Candidates for a target elastic constant C12 among crystals that contain nickel

The search covers 15 crystals that contain nickel. Target: an elastic constant C12 of 91.2 GPa, tolerance 7.0 GPa. Each candidate is calculated separately with PBEsol in VASP 6.6.1. Known formation energies of the candidates, from earlier calculations, are as follows.

```
candidate      structure  formation energy (eV/atom)
NiPd              P6/mmm                       0.378
FeNiSi4           P4/mmm                      -0.482
TiNiSn      half-Heusler                      -0.594
CaNi2Si2          I4/mmm                      -0.695
Ni2AuSn          Heusler                      -0.163
ZnNiPt2           P4/mmm                      -0.307
NiW3          Cu3Au type                       0.180
NiAgRu2           P4/mmm                       0.507
NiS             P4_2/mmc                      -0.387
ScZn2Ni          Heusler                      -0.329
Sr2NiCuAs2         P-6m2                      -0.800
Al3Ni2Ru           P-3m1                      -0.663
Fe3NiN             Pm-3m                      -0.116
Y2Ni3S2             R-3m                      -0.882
Al5CoNi4          P4/mmm                      -0.668
```

Among crystals that contain nickel, formation energy and elastic constant C12 mostly rise together in earlier results: a higher formation energy goes with a higher elastic constant C12. The search uses this. The first candidate is Sr2NiCuAs2, with an elastic constant C12 of 59.4 GPa. The result is below the target, so the next candidate has a higher formation energy: TiNiSn, at -0.594 eV/atom. It gives 84.9 GPa. The target of 91.2 GPa is met by this crystal, and the search stops here.